The volume per atom of crystals of two elements and the choice of a candidate

Among 15 crystals of two elements, one with a volume per atom of 35.8 Å³ to within 0.7 Å³ is sought. Each candidate in turn is calculated with PBE+D3(BJ) in VASP.

The candidates and their known mean atomic masses are as follows.

| candidate | structure | mean atomic mass (u) |
|---|---|---|
| InAs | NiAs type | 95 |
| GaTe | P6_3/mmc | 99 |
| ScSe | P-3m1 | 62 |
| Nb3Br8 | R-3m | 83 |
| RuS2 | P6_3/mmc | 55 |
| CaH2 | fluorite | 14 |
| CrO3 | Ama2 | 25 |
| CdO | zinc blende | 64 |
| TaAs2 | I4/mmm | 110 |
| V2O5 | C2/m | 26 |
| ZnSe2 | Pa-3 | 74 |
| SrO10 | P4/mcc | 23 |
| AsSe | P-3m1 | 77 |
| VBr2 | CdI2 type | 70 |
| CdI2 | P3m1 | 122 |

Earlier results for crystals of two elements show that those with a higher mean atomic mass mostly have a larger volume per atom. This relation guides the choice among the candidates.

The calculation for the first candidate, ScSe, yields 21.7 Å³.

The result is too low. The next candidate therefore has a higher mean atomic mass: CdI2, at 122 u, which gives 35.4 Å³.

This crystal is therefore the one sought, and the search ends.